Which of 15 crystals that contain phosphorus reaches a bulk modulus of 95.6 GPa, within 3.0 GPa? To answer this, the bulk modulus is computed with PET-OMat-S+D3(BJ) in UPET 0.3.1 for one candidate at a time. The table below lists the mean nearest-neighbour distance of each candidate, as known from earlier calculations.

\begin{tabular}{lrr}
\hline
candidate & structure & mean nearest-neighbour distance (Å) \\
\hline
Mg3P2 & P-3m1 & 2.5596 \\
Al2BAsP2 & I-4m2 & 2.2221 \\
Al4AsP3 & R3m & 2.3700 \\
Zn2PBr & R3m & 2.3628 \\
Al4P3N & Amm2 & 2.1398 \\
GaP & zinc blende & 2.3577 \\
GaIn2P3 & I-4m2 & 2.4641 \\
TiPBr & P3m1 & 2.4859 \\
Al3In3Sb2As3P & P31m & 2.5107 \\
AlB2AsP2 & Imm2 & 2.0672 \\
Cd2GeSnP4 & Aem2 & 2.3937 \\
Cs5SrCaP3 & I-4m2 & 3.4205 \\
Al2GaAsP2 & I-4m2 & 2.3794 \\
Ga5AsP4 & Imm2 & 2.3651 \\
AlGaIn3AsP4 & Cm & 2.4267 \\
\hline
\end{tabular}

The choice is guided by earlier results for crystals that contain phosphorus, where the bulk modulus is mostly lower when the mean nearest-neighbour distance is larger. Beginning with GaIn2P3, the workflow obtains a bulk modulus of 69.7 GPa. This is too low, so the next candidate should have a smaller mean nearest-neighbour distance. The choice is Al4P3N, whose mean nearest-neighbour distance is 2.1398 Å, and it gives 96.9 GPa. This crystal satisfies the target within the tolerance, which ends the search after two runs.